## Which pressure yields the wanted mean nearest-neighbour distance in GaIn3 (Cmmm)

Which pressure gives GaIn3 (Cmmm) a mean nearest-neighbour distance of 2.9771 Å? A deviation of up to 0.0030 Å is accepted. The mean nearest-neighbour distance is calculated with PBEsol in the unnamed plane-wave code. Calculations can be done for 0, 1, 2, 3 and 4 GPa and for no other setting.

A first calculation at 0 GPa gives 3.0467 Å. The result is too high, and pressure usually brings the atoms closer together. So 2 GPa is the next setting. It yields 3.0106 Å.

A straight line through the last two results points to 3.9 GPa. The nearest setting we can use is 4 GPa. It gives 2.9788 Å. This is within the tolerance. The search ends.